The aim here is to find the strain along [001] under uniaxial stress at which V2Mo2SeS7 (Pm) attains a density of 4.904 g/cm³, to within 0.007 g/cm³. The answer comes from calculations with PBE+D3(BJ), run in VASP 6.6.1. Within this study, a crystal can be computed at -3, -2, -1 and 0 % only.

An initial run is made at -1 %, and it gives 4.863 g/cm³. It is well established that stretching a crystal usually lowers its density. As the current result was too low, the setting -2 % was the sensible next choice, and it returned 4.907 g/cm³.

This satisfies the requirement. The setting -2 % gives 4.907 g/cm³, close enough to 4.904 g/cm³, after two runs. An interpolation between the calculated points places the exact value of 4.904 g/cm³ near -1.93 %.